## Screening crystals that contain tantalum by density

Our goal is a density of 16.74 g/cm³, within 0.40 g/cm³, among 13 crystals that contain tantalum. We run PBE in the unnamed plane-wave code on one candidate at a time.

For every candidate, the mean atomic mass is known beforehand and listed here.

| candidate | structure | mean atomic mass (u) |
|---|---|---|
| Ta2SiO2 | P-3m1 | 84.4 |
| SrTa | CsCl type | 134.3 |
| TaN | NiAs type | 97.5 |
| Ta3Si | R-3 | 142.7 |
| TiTa | rock salt | 114.4 |
| SrTa2O2 | I4/mmm | 96.3 |
| TaSi | CsCl type | 104.5 |
| TaPtGe4 | Cm | 111.1 |
| Ta5W | Cmmm | 181.4 |
| TaGe3 | Cu3Au type | 99.7 |
| TaAl4 | Im-3m | 57.8 |
| TaSi7 | Fm-3m | 47.2 |
| Ta5AlN6 | P4/mmm | 84.6 |

Among crystals that contain tantalum, a higher mean atomic mass mostly goes with a higher density, according to earlier results. That helps us decide which candidate to try.

The first candidate is Ta2SiO2, and its density comes out as 9.87 g/cm³. The value is below the target, so we go to a higher mean atomic mass. Ta3Si, with 142.7 u, gives 12.71 g/cm³. Too low. We pick Ta5W, whose mean atomic mass is higher at 181.4 u, and obtain 16.88 g/cm³. This is the crystal we were looking for, so the search stops here.